## Screening point defects in crystals that contain oxygen for a target change in volume per atom

This page tracks a search through 12 point defects in crystals that contain oxygen for a change in volume per atom of −2.856 % within 0.200 %, with each candidate calculated separately in UPET at the PET-OMat-S level.

From previous calculations we already know the distance to the site's neighbours of each candidate. These values are listed here.

```
candidate,crystal structure,defect,mean distance to neighbours (Å)
NbAsO5,P4/nmm,"Si-doped, cell of 28 atoms",1.639
LaAlO3,R-3c,"Si-doped, cell of 40 atoms",1.820
BaNiO2,Cmcm,12.5% Al,1.847
MgZnO2,R3m,"Ni-doped, cell of 28 atoms",1.998
TaNO,C2/m,"Bi-doped, cell of 48 atoms",2.236
MgO,wurtzite,"Fe-doped, cell of 36 atoms",2.056
NaCoO2,R-3m,12.5% Cl,2.406
PbTiO3,P4mm,"16.7% N, +0.5% biaxial strain in the (001) plane",1.860
SrHfO3,Pnma,4.17% P,2.438
ZnI2O6,P2_1,12.5% Si,1.628
ZrTiGe2O8,Immm,"Bi-doped, cell of 36 atoms",2.207
Cd2SnO4,Imma,"In-doped, cell of 28 atoms",2.161
```

Earlier results for point defects in crystals that contain oxygen show that those with a larger distance to the site's neighbours mostly have a larger change in volume per atom, and this guides which candidate to try next.

1. Starting with Si-doped LaAlO3, the change in volume per atom is −1.236 %.
2. That is too high, so a crystal with a smaller distance to the site's neighbours is next: Si-doped NbAsO5, whose distance to the site's neighbours is 1.639 Å. It gives −1.515 %.
3. The target lies below this value. The next crystal should have a smaller distance to the site's neighbours, and ZnI2O6 with 12.5% Si, at 1.628 Å, is chosen. Its result is −2.788 %.

That matches the target of −2.856 % closely enough, and this crystal is the one the search was after.